## Finding the shear strain between [0001] and [1-100] that gives FeMoBiP (P3m1) the mean nearest-neighbour distance I want

The aim is to locate the shear strain between [0001] and [1-100] for which the mean nearest-neighbour distance of FeMoBiP (P3m1) comes to 2.4430 Å within 0.0010 Å, using MACE-MPA-0 in MACE 0.3.16. Keep in mind that the available settings are limited to 0, +1.12, +2.25 and +3.38 %.

The first run, at 0 %, gives 2.4636 Å.

The first run used the setting at the very end of the range, and its result was too high, so the search continued with the settings on the only side left, beginning with +1.12 %. It gave 2.4566 Å.

From a straight line through the last two runs, the target should be met at around +3.3 %. The closest setting is +3.38 %, and it gives 2.4429 Å.

That meets the target within the tolerance, so we can stop here.